At which pressure does the volume per atom of KYS2 (R-3m) reach 24.465 Å³, within 0.200 Å³? Calculations with PBEsol in GPAW 26.7.0 answer this. Calculations are available only at 0, 2, 4 and 6 GPa.

A first run at 0 GPa yields 24.928 Å³. So far the result is too high, and pressure lowers the volume per atom. The search therefore continues with 4 GPa, giving 23.203 Å³. A linear estimate from the last two runs puts the target near 1.1 GPa. The closest available setting is 2 GPa, which gives 23.983 Å³. Between 0 GPa and 2 GPa no further setting exists, although the target of 24.465 Å³ falls between their results. Neither is close enough. 0 GPa comes closest, at 24.928 Å³, and a straight line through both results reaches the target at roughly 1.0 GPa.